### A search among crystals of space group R-3 for a prescribed maximum zone-centre phonon frequency without LO shift

For 11 crystals of space group R-3, the maximum zone-centre phonon frequency without LO shift is computed candidate by candidate with PET-OMAD-S in UPET 0.3.1 until one reaches 579.8 cm⁻¹ within 20.0 cm⁻¹. Known values of mean atomic mass for all candidates are as follows.

```
candidate  mean atomic mass (u)
ZnPdF6                    35.72
Mo6SbSe8                  88.62
LiNbO3                    29.57
Li6InAuS4                 40.14
AlInTe3                  104.92
Na2MoSiO6                 26.60
MoTe3O12                  41.92
AlInS3                    47.60
AlInSe3                   75.74
CaTiO3                    27.19
Li2NbBiO6                 41.18
```

Candidates are ordered using a trend found earlier for crystals of space group R-3, in which a higher mean atomic mass mostly goes with a lower maximum zone-centre phonon frequency without LO shift. Initial candidate: LiNbO3, with 755.9 cm⁻¹. This is above the target, so the next candidate has a higher mean atomic mass: AlInS3, with a mean atomic mass of 47.60 u. It gives 375.5 cm⁻¹. Assuming a straight line through the last two results, the target lies at a mean atomic mass of about 37.92 u. ZnPdF6 (35.72 u) is closest and yields 570.1 cm⁻¹. This crystal is therefore identified as the one sought, and no further candidates are examined.